## Finding the thickness of a film with (11-20) faces that gives Ga4SbAsP2 (R3m) a chosen mean nearest-neighbour distance

Calculations with MACE-MPA-0 in MACE determine the thickness of a film with (11-20) faces that brings the mean nearest-neighbour distance of Ga4SbAsP2 (R3m) to 2.3975 Å within 0.0010 Å. Only the settings 4.1, 6.1, 8.1 and 10.2 Å are available for runs.

At 8.1 Å the value is 2.4062 Å.

Too high, direction unknown from one run. Second run at 10.2 Å gives 2.4090 Å.

That step moved away from the target. At 6.1 Å, on the other side, the result is 2.3971 Å.

That matches 2.3975 Å within tolerance, and the search stops here, after three runs.